Matching a set band gap within crystals that contain aluminium

Among 11 crystals that contain aluminium, a band gap of 1.331 eV (tolerance 0.090 eV) is sought. Each candidate is calculated in turn with r2SCAN using GPAW 26.7.0. All calculations start from structures previously relaxed with PBE. The table below lists the mean atomic mass already known for each candidate.

```
candidate          mean atomic mass (u)
CeYAl4 (F-43m)                       56
ZnAl2Se4 (spinel)                    62
GaAlAs2 (P3m1)                       62
AlGa3Sb3P (Cm)                       79
Y3Al3In2N8 (Pm)                      43
AlInAsP (R3m)                        62
AlGa3Sb3As (P3m1)                    85
ScAlGaBN4 (Aem2)                     26
Al5Cu4Ag (C2/m)                      50
ScAlCu2O4 (P2/m)                     33
NbAl2Ru3 (P-3m1)                     75
```

The choice follows a trend seen in earlier results for crystals that contain aluminium: where the mean atomic mass is higher, the band gap is mostly smaller.

1. First calculated: Al5Cu4Ag, at 0.000 eV.
2. Since the value is below the target, a candidate with a lower mean atomic mass follows: ScAlGaBN4, at 26 u. Result: 3.247 eV.
3. A linear estimate from the last two results gives a mean atomic mass of about 40 u. The closest remaining candidate is Y3Al3In2N8 (43 u), which yields 1.302 eV.

This is the crystal that was looked for, after three runs.